Candidates from a set of 16 crystals that contain tellurium are calculated in turn, with revPBE in GPAW, until one has a band gap within 0.070 eV of 0.493 eV. The geometries come from an earlier relaxation with PBEsol. Known values of mean atomic mass for the candidates are listed below.

```
candidate           mean atomic mass (u)
Zn4CdTeS4 (Cm)                      63.0
Mg3Zn3Te2Se4 (Cm)                   70.0
Mg2HgTe3 (I-4m2)                   105.3
LiY3TeSeS3 (P-6)                    64.0
Cd2TeSe (R3m)                      107.8
Zn3Cd3Te5Se (Cm)                   104.2
CaY2Te2Se2 (P2/m)                   90.1
MnIn2PbTe4 (I-42m)                 125.3
AuBiTe2 (P3m1)                     165.3
BaTeO4 (I4_1/a)                     54.8
Zn3Te2S (C222)                      80.6
HgSnPb2Te3Se (Pm)                  149.4
MgZnCdTe3 (P6_3mc)                  97.5
Hg3Te2Se (P-3m1)                   156.0
Zr2SiGeTe8 (Pmmm)                  108.7
TiPbTeO2 (Pmm2)                     82.9
```

In earlier results for crystals that contain tellurium, the mean atomic mass and the band gap mostly move in opposite directions: a higher mean atomic mass comes with a smaller band gap. The search uses this.

MgZnCdTe3 is calculated first and gives a band gap of 1.167 eV. Since the value is too high, the search moves to a higher mean atomic mass. Zr2SiGeTe8, with 108.7 u, gives 0.000 eV. Joining the last two results by a straight line gives a mean atomic mass of about 104.0 u for the target. Zn3Cd3Te5Se, whose mean atomic mass is 104.2 u, is the nearest remaining choice and gives 0.532 eV. This crystal fulfils the condition. The search ends after three runs.